## Ta5N6 (P6_3/mcm): choosing the biaxial strain in the (10-10) plane to obtain a given mean nearest-neighbour distance

At what biaxial strain in the (10-10) plane does the mean nearest-neighbour distance of Ta5N6 (P6_3/mcm) come to 2.1644 Å, within a tolerance of 0.0008 Å? This is settled by calculations at the MACE-MPA-0 level in MACE. Calculations are, however, available only at 0, +1.5, +3 and +4.5 %, so the answer must be drawn from these settings alone.

At 0 %, the calculation yields 2.1535 Å. It is known that stretching a crystal usually moves its atoms apart. As the result obtained so far is too low, the search moves accordingly to +3 %, where the value is 2.1644 Å. This falls within the tolerance, and the search concludes after two runs.